### Searching crystals of two elements for a target band gap

The aim is to find, among 10 crystals of two elements, one with a band gap of 0.8 eV to within 0.2 eV. Each candidate was calculated in turn with LDA in GPAW with local orbitals. The crystal structures had been relaxed beforehand with r2SCAN+D3(BJ). Each candidate's mean atomic mass, already known, is given below.

| candidate | mean atomic mass (u) |
|---|---|
| TiTe2 (P6_3/mmc) | 101.02 |
| TeBr2 (rutile) | 95.80 |
| BeSe (P-3m1) | 43.99 |
| WS3 (P4/ncc) | 70.00 |
| H2O (P4_2nm) | 6.00 |
| GeS2 (Ibam) | 45.58 |
| As2Te3 (Pnma) | 106.53 |
| SiS2 (Ibam) | 30.74 |
| HCl (I4mm) | 18.23 |
| BeCl2 (Ibam) | 26.64 |

Going by earlier results for crystals of two elements, candidates with a higher mean atomic mass should mostly have a smaller band gap, so the choice is made on that basis. We began with As2Te3, which gives 0.2 eV. The value is too low, so the next candidate, TeBr2, has a lower mean atomic mass (95.80 u). It yields 0.5 eV. Since the value falls short, we chose WS3, with a lower mean atomic mass of 70.00 u, and obtained 0.9 eV. This crystal matches the target of 0.8 eV, and the search stops.